This search looks for the biaxial strain in the (001) plane that brings the maximum zone-centre phonon frequency without LO shift of C (diamond) to 1282 cm⁻¹ within 4 cm⁻¹, using the unnamed code with r2SCAN+D3(BJ)-ATM. You can choose from -1.5, 0, +1.5 and +3 %. Other settings cannot be run.

Running at 0 % first, we obtain 1328 cm⁻¹.

We are above the target, but one run does not give us a slope. At +3 %, the next run gives 1280 cm⁻¹.

This meets the target within the tolerance. The search took two runs in total.

An interpolation between the calculated points puts exactly 1282 cm⁻¹ at around +2.88 %.